At which biaxial strain in the (0001) plane does the minimum direct gap of Al3GaInP5 (R3m) come to 0.928 eV, within 0.020 eV? We answer this with LDA runs in CP2K 2026.2. The structures come from an earlier relaxation with r2SCAN, a different method from the one used here. The only settings we can calculate are 0, +1.2, +2.4 and +3.6 %.

First run at 0 %: 1.159 eV. Since the first run already uses an extreme setting and its value is too high, the search can only move one way. +2.4 % is next and gives 0.981 eV. Drawing a straight line through the last two points puts the target near +3.1 %. At +3.6 %, the nearest option, we obtain 0.888 eV. The search ends here without a setting that fits. Results for +2.4 % and +3.6 % lie on either side of 0.928 eV, and neither is close enough. Of the two, +3.6 % is closest, giving 0.888 eV. Interpolating linearly between them gives about +3.1 %.